## Pressure required for a given minimum direct gap in MgSn5O6 (Pm)

At what pressure does the minimum direct gap of MgSn5O6 (Pm) come to 1.07 eV, within 0.02 eV? Calculations with r2SCAN+D3(BJ) in VASP 6.6.1 answer this. Values exist only at 0, 2.5, 5 and 7.5 GPa, with no intermediate settings.

The search starts at 0 GPa, with 1.40 eV.

With the first run at the end of the range already too high, the remaining candidates lie on one side. Of these, 2.5 GPa comes next and gives 1.26 eV.

A straight line through the last two runs reaches the target at about 5.9 GPa, and the nearest available setting, 5 GPa, gives 1.16 eV.

By a straight line through the two latest runs, the target lies at about 7.2 GPa, so 7.5 GPa is next, giving 1.08 eV.

The target of 1.07 eV is thus met within the tolerance.